The question is at which pressure the minimum optical phonon frequency of Ta2C (CdI2 type) reaches 131.77 cm⁻¹, within 0.40 cm⁻¹. Calculations with PBEsol in VASP are used to answer it. It should be recorded that runs were possible at 0, 3, 6 and 9 GPa and at no other settings.

Starting at 0 GPa, the calculation yielded 128.77 cm⁻¹. Since the first run already sat at the end of the range and fell short of the target, the only settings left to test are on the opposite side. Setting 3 GPa was taken next and gave 131.55 cm⁻¹. The result at 3 GPa, 131.55 cm⁻¹, falls within the tolerance. The target of 131.77 cm⁻¹ was thus met after two runs.